Wanted is the pressure at which the lattice parameter a of CdPbSeS (R3m) comes to 4.0063 Å, give or take 0.0030 Å. The answer comes from calculations with PBEsol in VASP 6.6.1. The available settings are limited to 0, 1, 2 and 4 GPa.

The search starts at 0 GPa. The result is 4.0757 Å. So far the value is too high. It is known that pressure usually shortens the lattice parameters. This points to 1 GPa as the next setting. The result is 4.0574 Å. Joined by a straight line, the last two runs reach the target at about 3.8 GPa. So the next run is at 4 GPa, the nearest setting available. It gives 4.0075 Å. This lies within the tolerance. The search ends after three runs.